# Setting the density of BaZrAl2O6 (P2_1/c) by adjustment of the biaxial strain in the (001) plane

Calculations with MACE, using MACE-MPA-0, are employed to determine the biaxial strain in the (001) plane at which the density of BaZrAl2O6 (P2_1/c) equals 4.52 g/cm³ to within 0.01 g/cm³. Calculations are, however, available only at -2.4, -1.2, 0, +1.2 and +2.4 %, so the answer must be drawn from these settings alone.

The calculation at 0 % returns 4.41 g/cm³.

It is known that stretching a crystal usually lowers its density. As the result obtained so far is too low, the search moves accordingly to -1.2 %, where the value is 4.46 g/cm³.

On a linear estimate, the target should be met at approximately -2.6 %. The closest setting on offer is -2.4 %, and there the result is 4.52 g/cm³.

The target of 4.52 g/cm³ is thereby met to within the tolerance, and the search stops here.